Target: a formation energy of -0.946 eV/atom, within 0.040 eV/atom. Candidates: 12 crystals that contain zinc. I calculate them one by one with rev-vdW-DF2, in VASP 6.6.1. I already have the mean atomic mass for each candidate. It is listed here:

| candidate | structure | mean atomic mass (u) |
|---|---|---|
| ZnGe2O3 | P4/nmm | 43 |
| Zn2Ge3Pb3O8 | P4mm | 69 |
| Zn3SiSe | P3m1 | 61 |
| Zn3SnS4 | Pm | 55 |
| Zn3Sn5O8 | P4mm | 57 |
| ZnGeO2 | Cmc2_1 | 43 |
| ZnGa2SnO6 | P-6m2 | 42 |
| Zn5Ge3O8 | Cm | 42 |
| ZnCdGeO3 | P4mm | 50 |
| ZnPb2O3 | P4/nmm | 88 |
| MgZn3I8 | P-3m1 | 103 |
| ZnSn7Se8 | Cm | 96 |

For crystals that contain zinc, I know from earlier results that the formation energy is mostly higher when the mean atomic mass is higher. I pick candidates accordingly.

First candidate: ZnGeO2. Result: -1.320 eV/atom.

Too low a result was obtained, and the next candidate, Zn3SiSe, was picked for its higher mean atomic mass of 61 u. Its result is 0.044 eV/atom.

A straight line through the last two results puts the target at a mean atomic mass of about 48 u. Of those left, ZnCdGeO3 comes nearest, at 50 u. It gives -0.972 eV/atom.

This crystal meets the target. Done after three runs.